Which of the 10 crystals of four elements has an effective electron mass of 0.458 mₑ, to within 0.020 mₑ? The effective electron mass is calculated for one candidate at a time with PBEsol+D3(BJ) in SIESTA 5.4.2. Values of minimum direct gap from earlier calculations are available for all candidates:

| candidate | minimum direct gap (eV) |
|---|---|
| K5AuAsP (P6_3mc) | 0.801 |
| Rb2LiBiCl6 (P4/mmm) | 1.123 |
| PH13C16O2 (P-1) | 1.069 |
| MgAl2SiO6 (P-3m1) | 1.507 |
| InBSbP (R3m) | 0.863 |
| CaCdS2O8 (Amm2) | 4.174 |
| MgCd3Se2S2 (R3m) | 1.008 |
| Zn3Cd3Te5S (P3m1) | 0.581 |
| BaSrPb2O6 (Imm2) | 0.426 |
| In4TeSe2S (Pm) | 0.362 |

Earlier results for crystals of four elements show that those with a larger minimum direct gap mostly have a larger effective electron mass, and this guides the choice of the next candidate.

The first candidate is InBSbP, with a calculated effective electron mass of 0.302 mₑ. The result lies below the target. We therefore move to a larger minimum direct gap and try Rb2LiBiCl6 (1.123 eV), which gives 0.202 mₑ. Against the rule of thumb, Rb2LiBiCl6 takes the value further from the target. Clearly the minimum direct gap is not all that matters, and the search goes on. As the value falls short of the target, a crystal with a larger minimum direct gap is chosen next. This is MgAl2SiO6, at 1.507 eV, and the result is 0.465 mₑ. The value is close enough to 0.458 mₑ, so this is the crystal required.